This search looked among 16 crystals that contain nitrogen for one with a density of 11.52 g/cm³, within 0.30 g/cm³. Candidates were calculated one after another using SevenNet-0 in SevenNet. The table below gives the known mean atomic mass of each candidate.

```
candidate     structure  mean atomic mass (u)
Zr2Nb3CN4          Immm                  52.9
TaInN2F2          P-4m2                  60.3
SiC2N4            Pn-3m                  15.4
ZrTa2Nb2MoN6        P-6                  68.2
YGaN2             P-4m2                  46.7
VMo2N          P6_3/mmc                  64.2
LaTiNO2            Pmma                  46.6
Mg3GaN            Pm-3m                  31.3
AlGa2N3          P6_3mc                  34.7
YAlN2               R3m                  36.0
HfTi2N3           P-3m1                  52.7
ZrWN2             P-3m1                  75.8
Sc3InBN5            R3m                  33.1
ZrVN2             P-6m2                  42.5
ScAl2N3           I-4m2                  23.5
Hf3Nb2N5           R-3m                  79.1
```

Earlier results for crystals that contain nitrogen showed that those with a higher mean atomic mass mostly had a higher density. This guided the choice of candidates.

ScAl2N3 was taken as the first candidate. Its density was 3.28 g/cm³. The value fell short of the target, so the search moved to a higher mean atomic mass, taking ZrWN2 (75.8 u). It gave 11.49 g/cm³. This crystal met the target of 11.52 g/cm³ and was therefore the one sought.